At which strain along [0001] under uniaxial stress does AlBN2 (P3m1) attain a minimum direct gap of 4.7 eV, within a tolerance of 0.1 eV? Calculations with PBE in SIESTA 5.4.2 are used to answer this. The set of admissible settings is restricted to -1.2, 0, +1.2 and +2.4 %.

At −1.2 %, the starting point, the calculation returns 5.1 eV.

At the extreme setting used first, the computed value is too high. The remaining settings lie on a single side, and +1.2 % is taken next. It gives 4.9 eV.

Moving in the same direction as before, the next run is made at +2.4 %. It gives 4.7 eV.

This value agrees with the target of 4.7 eV within the tolerance, so no further run is required.

A complete record of the runs described above, in the order of execution, is given below.

```
strain (%)  minimum direct gap (eV)
−1.2                            5.1
1.2                             4.9
2.4                             4.7
```